### Looking for the right minimum direct gap among crystals that contain germanium

We have 15 crystals that contain germanium and want the one with a minimum direct gap of 0.63 eV, allowing 0.10 eV. The minimum direct gap is calculated with r2SCAN in VASP for one candidate at a time. Earlier calculations give the formation energy of each candidate, listed in the table below.

```
candidate         structure  formation energy (eV/atom)
Cs4GePb3Br12          Im-3m                     -1.5242
ZrSi2Ge4SnO16            Cm                     -2.2694
Ge4SnC                 P2_1                      0.3117
Sr2TiGeO6             Fm-3m                     -3.0232
Li2MoGeO6               R-3                     -2.1161
Ge2As2Te3S2              Cm                     -0.0087
NbAlSiGeO8            I-4m2                     -2.6102
TiMnIrGe              F-43m                     -0.5223
Li8GeSnO8              Amm2                     -2.1307
NaAlGe         half-Heusler                     -0.1168
Si2Ge                  Imm2                      0.0110
Si6Ge5Sn               P3m1                      0.0610
Hf2GeO6                C222                     -2.9448
K2GeSnBr6                Pm                     -1.3458
GeBi2Te2S2               Cm                     -0.1519
```

We pick candidates with one trend in mind. In earlier results for crystals that contain germanium, a higher formation energy mostly came with a smaller minimum direct gap. The first candidate is Si6Ge5Sn, and its minimum direct gap comes out as 0.43 eV. Too low. Next is NaAlGe, whose formation energy is lower, at -0.1168 eV/atom. Its result is 0.71 eV. The result is within the tolerance, and this crystal is the one the search was after.